# Reaching a target volume per atom in Si2N2O (Cmc2_1) through the strain along [100] under uniaxial stress

The question is at which strain along [100] under uniaxial stress the volume per atom of Si2N2O (Cmc2_1) reaches 11.98 Å³, within 0.02 Å³. I answered it with LDA calculations in VASP. The set of possible settings is fixed: -2.4, -1.2, 0, +1.2 and +2.4 %.

I started at -1.2 %, which gives 11.75 Å³. So far the value is too low. The next setting follows from the fact that stretching a crystal usually gives it more volume, which points to 0 %. Its result is 11.83 Å³. Linearly, the last two runs point to about +2.3 %. The nearest setting is +2.4 %, and the calculation there gives 11.98 Å³. That is within the tolerance, so the search stops here.